Goal: a density of 5.667 g/cm³, with a tolerance of 0.400 g/cm³. Candidates: 13 crystals of space group Imm2 that contain carbon. Method: PET-OMat-S in UPET 0.3.1, one crystal per run.

For all candidates, the mean atomic mass is available beforehand:

| candidate | mean atomic mass (u) |
|---|---|
| TiTaWC3 | 74.78 |
| Ti3Nb2C2N3 | 39.55 |
| NbCd2C2 | 68.35 |
| GePb3C2 | 119.71 |
| Nb2CN | 52.96 |
| HfTi2CN2 | 52.37 |
| HfTa2W2C5 | 96.81 |
| GeSn2C7 | 39.41 |
| Si5Ge4C | 44.30 |
| TiTa2W2C5 | 83.75 |
| Si9C | 26.48 |
| ZrTa2W2C5 | 88.09 |
| Ta4Nb4PC7 | 75.65 |

Earlier results for crystals of space group Imm2 that contain carbon show that a higher mean atomic mass mostly goes with a higher density. This guides the choice.

Starting with HfTi2CN2 gives 8.191 g/cm³. The last result is above the target, so the search moves to a lower mean atomic mass. GeSn2C7, with 39.41 u, gives 5.489 g/cm³. With this result, the crystal sought is identified.